### Search over strain along [010] under uniaxial stress for a wanted volume per atom of TiTa3Si8 (C222)

The question was at which strain along [010] under uniaxial stress the volume per atom of TiTa3Si8 (C222) reaches 14.26 Å³, within 0.01 Å³. It was answered by calculations with r2SCAN in VASP. The answer has to be looked for among -2.4, -1.2, 0, +1.2 and +2.4 %, since runs are possible at these settings only.

First, a run at 0 % was made, giving 14.37 Å³. So far the value is too high. The next setting, -2.4 %, was picked on the side indicated by the fact that stretching a crystal usually gives it more volume, and it gave 14.26 Å³. This agrees with the target of 14.26 Å³ within the tolerance. In total, two runs were made.